Screening crystals that contain lithium for a target density

Among 10 crystals that contain lithium, a crystal with a density of 4.100 g/cm³, within 0.200 g/cm³, is sought. Each candidate is calculated in turn with PBE+D3(BJ) using VASP. The candidates and their known mean atomic mass are as follows.

| candidate | structure | mean atomic mass (u) |
|---|---|---|
| LiAlGe | I4_1md | 36 |
| LiVNCl | P-6m2 | 27 |
| LiBH8O7 | P-1 | 8 |
| Li2H2SeO | Pm | 18 |
| LiScBr4 | Cmmm | 62 |
| LiAlBr4 | P-4m2 | 59 |
| LiHO | R3m | 8 |
| LiAlCl4 | P-4m2 | 29 |
| Li2CdPb | F-43m | 83 |
| LiAg2Bi | Heusler | 108 |

The choice of candidates follows a trend seen in earlier results for crystals that contain lithium, where a higher mean atomic mass mostly goes with a higher density.

1. The calculation for LiAg2Bi, chosen first, gives a density of 9.122 g/cm³.
2. With the result too high, the search turns to a lower mean atomic mass. LiAlGe, with 36 u, gives 2.938 g/cm³.
3. The linear estimate from the last two results is a mean atomic mass of about 50 u. LiAlBr4, with 59 u, is the nearest remaining candidate. Its result is 4.003 g/cm³.

This lies inside the tolerance, which identifies this crystal as the one sought.